**A crystal with a chosen density of states near the Fermi level, picked from films that contain zirconium**

Among 10 films that contain zirconium, which one has a density of states near the Fermi level of 0.56 states/eV per atom, within 0.04 states/eV per atom? PBEsol calculations in VASP 6.6.1 are run for one candidate at a time. The mean nearest-neighbour distance of each candidate is known from earlier calculations. The table lists them.

```
candidate           crystal structure                     film  mean nearest-neighbour distance (Å)
ZrN(110)                    rock salt                    9.7 Å                               2.2017
ZrHfC2(100)                    P4/nmm                    6.6 Å                               2.1677
Zr4CuAgPt2(110)                     –   9 Å, Ag at the surface                               2.7685
ZrHfN2(001)                  I4_1/amd                    4.5 Å                               2.1955
Zr2Fe(101)                     I4/mcm                   10.4 Å                               2.5400
Zr2Ag(001)                     I4/mmm                    6.0 Å                               2.9367
Zr5Ti2Be3B5(11-20)                  –   8 Å, Ti at the surface                               2.1111
Zr2TiNi3(010)                       –  15 Å, Ti at the surface                               2.5509
ZrTaC2(001)                         –   9 Å, Zr at the surface                               2.2149
ZrTiN2(11-20)                    R-3m                    6.2 Å                               2.0380
```

Earlier results for films that contain zirconium show that a larger mean nearest-neighbour distance mostly goes with a higher density of states near the Fermi level. This guides the choice. Run 1 is Zr2Ag(001). Its density of states near the Fermi level comes out as 1.79 states/eV per atom. Too high, so the search moves to a smaller mean nearest-neighbour distance. Zr5Ti2Be3B5(11-20) has 2.1111 Å and gives 0.72 states/eV per atom. A straight line through the last two results puts the target at a mean nearest-neighbour distance of about 1.9876 Å. Of the candidates left, ZrTiN2(11-20) comes nearest, with 2.0380 Å. It gives 0.50 states/eV per atom. The search ended without a match after three runs. The results so far and the search rule place the wanted mean nearest-neighbour distance between 2.0380 Å and 2.1111 Å. None of the untried candidates falls in that range. The closest result was that of ZrTiN2(11-20), with 0.50 states/eV per atom.